We searched for the biaxial strain in the (001) plane at which the density of HfO2 (Pca2_1) equals 10.53 g/cm³ to within 0.03 g/cm³. All runs used SevenNet-0 as implemented in SevenNet. The calculations are limited to -2, -1, 0, +1 and +2 %.

At 0 %, the first calculation gave 10.37 g/cm³.

So far the result is too low. It is known that stretching a crystal usually lowers its density. The search therefore moves to -2 %. There the value is 10.65 g/cm³.

Drawing a straight line through the last two results gives about -1.1 % for the target. The closest setting available, -1 %, gave 10.51 g/cm³.

This lies within the tolerance of the target value. No further runs are needed.